Our task is to find, among 8 single layers, a crystal whose effective electron mass is 0.21 mₑ, within 0.02 mₑ. Each candidate is calculated in turn with PBE+D3, using CP2K.

For each candidate, the table lists the minimum direct gap from earlier calculations.

```
candidate,minimum direct gap (eV)
SiPH6F,5.5
PbO,2.8
SnSe2,1.1
BiSbTe2Se,1.1
GePH6F,5.1
GaInTeSe,0.5
Cd2SbPS6,1.5
ZnSn3O4,2.7
```

We let earlier results for single layers guide the choice. In those, a larger minimum direct gap mostly came with a larger effective electron mass.

First we calculate BiSbTe2Se and find 0.10 mₑ. The value lies below the target. Moving to a larger minimum direct gap, we calculate ZnSn3O4, whose minimum direct gap is 2.7 eV, and get 0.66 mₑ. The last two results, joined by a straight line, reach the target at a minimum direct gap of roughly 1.4 eV. Cd2SbPS6, with 1.5 eV, is the nearest candidate left, and its result is 0.22 mₑ. This crystal meets the requirement, which completes the search.